The task is to find the biaxial strain in the (100) plane at which W3MoSe5S3 (Cm) has a mean nearest-neighbour distance of 2.4320 Å, within 0.0010 Å. The runs use PET-OMAD-S+D3(BJ) in UPET. The calculations can be done at -1.6, -0.8, 0, +0.8 and +1.6 % and at no other setting.

A first calculation at +1.6 % yields 2.4482 Å. Because stretching a crystal usually moves its atoms apart and the current value is too high, the next setting to try is 0 %. This yields 2.4377 Å. From the last two runs, a straight line puts the target at about −0.87 %. At −0.8 % the value is 2.4326 Å. This lies within the tolerance. The search ends.